### Finding the right biaxial strain in the (0001) plane for a target mean nearest-neighbour distance in KNbSe2 (P6_3/mmc)

At which biaxial strain in the (0001) plane does the mean nearest-neighbour distance of KNbSe2 (P6_3/mmc) come to 2.736 Å, within 0.001 Å? I tried to answer this with PBEsol calculations in GPAW. The settings available to me were limited to -3, -2, -1 and 0 %.

I started at -1 % and got 2.744 Å.

So far the value was too high. It is well established that stretching a crystal usually moves its atoms apart, so the next setting to try was -3 %, and it gave 2.728 Å.

The linear estimate from the last two runs is about -2.0 %. The nearest setting I can use is -2 %, which gives 2.736 Å.

This is within the tolerance, so the search is over.